Task: search 11 crystals that contain iridium for a density of states near the Fermi level of 1.052 states/eV per atom within 0.030 states/eV per atom, running PBE in CP2K for one candidate at a time. Before these calculations, the crystal structures were relaxed with PBEsol.

For each candidate, the mean atomic mass is given:

```
candidate    structure  mean atomic mass (u)
AlCuIr            Fmmm                  94.2
Li2GaIr          F-43m                  69.0
V3Ir             Pm-3n                  86.3
IrRu              R-3m                 146.6
ZrTiIr4          F-43m                 151.3
IrRe3           I4/mmm                 187.7
Ga6AgIr          P-6m2                  89.8
Pd3Pt2IrSi3         Pm                 109.5
Cu2PtIr            R3m                 128.6
CoNi2IrSi4          Pm                  60.1
PtIr3             Pmmn                 192.9
```

Guide: in earlier results for crystals that contain iridium, the density of states near the Fermi level is mostly higher where the mean atomic mass is higher. Candidate 1 is IrRe3, which gives 0.735 states/eV per atom. The result is below the target, so we move to a higher mean atomic mass and take PtIr3, at 192.9 u. Result: 1.036 states/eV per atom. Its value matches 1.052 states/eV per atom within the tolerance, so this is the crystal looked for.